Using VASP 6.6.1 and LDA, a series of runs was performed on VAl3 (I4/mmm) to locate the pressure at which its lattice parameter c equals 8.0812 Å within 0.0100 Å. The available settings are limited to 0, 3, 6 and 12 GPa.

The first run, at 3 GPa, gives 8.1335 Å. So far the value is too high. It is known that pressure usually shortens the lattice parameters. The search therefore continues with 12 GPa, and the result is 7.9805 Å. A linear estimate from the last two results places the target near 6.1 GPa, so the next run is made at 6 GPa, yielding 8.0782 Å. This result is close enough to the target, within the stated tolerance, and the search ends at this point.